Calculations with PBEsol in VASP 6.6.1 are used to find the pressure that brings the lattice parameter b of GaIn2Te2Se (Immm) to 5.92 Å, within 0.01 Å. Calculations can be done at 0, 1, 2 and 3 GPa and at no other setting.

The first run, at 0 GPa, gives 6.03 Å.

It is known that pressure usually shortens the lattice parameters. With the current value too high, the search continues at 2 GPa, which yields 5.95 Å.

The last two runs, joined by a straight line, point to about 2.8 GPa. At 3 GPa, the nearest setting available, the result is 5.92 Å.

With this value the target of 5.92 Å is met, and no further run is needed.